### Thickness of a hydrogen-capped film with (11-20) faces required for a target minimum direct gap in Ge (P6_3/mmc)

Calculations with LDA, carried out in VASP, were used to determine the thickness of a hydrogen-capped film with (11-20) faces at which the minimum direct gap of Ge (P6_3/mmc) equals 1.53 eV within 0.09 eV. Structural relaxation was carried out separately, with PBEsol, before the properties were computed. Calculations are available only at the following settings: 4, 6, 8 and 10 Å.

The run at 6 Å, the first of the series, gives 2.17 eV. The value is higher than required. A second run, at 10 Å, is needed to see which way it changes, and it gives 1.17 eV. The target lies between the results at 6 Å and 10 Å, so the next run is made at 8 Å, between them. It gives 1.58 eV. As the result falls within the tolerance, the search is complete.